The density of CoIr (R-3m) should reach 16.4 g/cm³, within 0.1 g/cm³. The biaxial strain in the (0001) plane needed for this is found by SevenNet-l3i5 calculations in SevenNet 0.13.0. Runs can be made at -2.25, -1.5, -0.75 and 0 % and at no other settings.

Starting at -0.75 %, the result is 16.6 g/cm³. The value so far is too high. Since stretching a crystal usually lowers its density, the next setting is 0 %, which gives 16.4 g/cm³. This satisfies the target within tolerance, and the search ends.